For PtIrW2 (Pmm2), the question is which strain along [010] under uniaxial stress gives a density of 20.593 g/cm³ within 0.010 g/cm³. It is answered with MACE-MPA-0 calculations, run in MACE. Runs are possible at 0, +1, +2 and +3 %, and not at any setting in between.

Starting at +3 %, the calculation gives 20.304 g/cm³. Here the value is too low, and stretching a crystal usually lowers its density. This points to +1 % as the next setting, which yields 20.505 g/cm³. A linear estimate from the last two results places the target near +0.1 %, so the next run is at 0 %, the closest setting. It gives 20.599 g/cm³. This is close enough to the target to fall within the tolerance, and the search finishes with three runs.